At what pressure does the mean nearest-neighbour distance of ZnAu (CsCl type) reach 2.6918 Å, to within 0.0060 Å? We answer this with PBEsol calculations in VASP 6.6.1. Calculations are available only at 0, 5, 10 and 15 GPa, so the answer has to be one of these settings.

At 0 GPa, the starting point, the result is 2.7102 Å. At present the result is too high. We know that pressure usually brings the atoms closer together, and this points towards 5 GPa. That setting gives 2.6812 Å. No available setting meets the tolerance. The neighbouring settings 0 GPa and 5 GPa bracket 2.6918 Å, yet both miss it. 5 GPa comes closest, with 2.6812 Å, and linear interpolation puts the target at roughly 3.2 GPa.